## Matching a required formation energy within crystals that contain bismuth

We search 11 crystals that contain bismuth for one with a formation energy of -1.496 eV/atom to within 0.080 eV/atom, computing each candidate in turn with PBEsol in GPAW.

Each candidate's mean atomic mass, known in advance, is given in the table.

```
candidate      structure  mean atomic mass (u)
AlFe4Pd2Bi           R3m                  84.0
InBi2             P6/mmm                 177.6
TiCoBi2O6          Fm-3m                  62.1
SrBiAsS6            P312                  62.7
Ca2MgBi2H4O10        P-1                  36.1
Ba2VBiO6            I4/m                  63.1
Bi2Sb2Te3Se3        C2/m                 128.1
Li2NbBiS6            R-3                  50.8
CsNa2Bi          Heusler                  97.0
In3BiO6               R3                  64.9
Ti2RuBiO6             R3                  50.2
```

Earlier results for crystals that contain bismuth show that a higher mean atomic mass mostly goes with a higher formation energy, which guides the choice of candidates. The first candidate is InBi2, with a formation energy of 0.031 eV/atom. The value is too high. Next comes CsNa2Bi, with a lower mean atomic mass of 97.0 u, giving -0.366 eV/atom. To lower the result, the search moves to a lower mean atomic mass with Ca2MgBi2H4O10 (36.1 u), which gives -1.606 eV/atom. Drawing a straight line through the last two results suggests a mean atomic mass near 41.5 u. The nearest remaining candidate is Ti2RuBiO6 (50.2 u), giving -1.953 eV/atom. The rule of thumb fails for Ti2RuBiO6, whose result moved away from the target. The mean atomic mass alone does not decide the outcome. Since the value lies below the target, we choose In3BiO6, a crystal with a higher mean atomic mass (64.9 u). It returns -1.507 eV/atom. This crystal meets the target of -1.496 eV/atom within the tolerance, so the search stops here.